The task is to find, among 14 crystals that contain rhodium, a crystal whose formation energy is -1.917 eV/atom within 0.080 eV/atom. We use PBE+U in VASP 6.6.1 and calculate one candidate after the other.

For each candidate, the volume per atom is known from earlier calculations, as shown in the table.

| candidate | structure | volume per atom (Å³) |
|---|---|---|
| Eu3Rh9Ge2Pb3 | P-62m | 18.90 |
| Mn7AgRh2O12 | C2 | 11.98 |
| Sr4VRhO8 | P4/mmm | 13.91 |
| Ba3CrRh2O9 | P6_3/mmc | 13.62 |
| EuRh2SiP | I4/mmm | 17.44 |
| Eu4Rh7Pb6 | Im-3m | 22.51 |
| NaCr2Rh3O8 | R3m | 11.85 |
| Gd2Al9Rh3 | Cmcm | 16.98 |
| Ba3MnRh2O9 | P6_3/mmc | 14.05 |
| SmGd2Rh9 | R-3m | 17.75 |
| Mg3FeRh8O16 | Cm | 11.50 |
| Li2Mn3RhO8 | R-3m | 10.62 |
| Gd2Rh12As7 | P-3 | 16.15 |
| BaFeRhO4 | Pmmn | 14.49 |

We pick candidates with one trend in mind. In earlier results for crystals that contain rhodium, a larger volume per atom mostly came with a higher formation energy. For Gd2Al9Rh3, our first candidate, the calculation gives -0.812 eV/atom. Since we are above the target, we move to a smaller volume per atom and try NaCr2Rh3O8, with a volume per atom of 11.85 Å³. This gives -1.579 eV/atom. The result is above the target. We therefore pick a crystal with a smaller volume per atom, Li2Mn3RhO8 (10.62 Å³), and get -1.925 eV/atom. This is within the tolerance, so this crystal is the one we were looking for.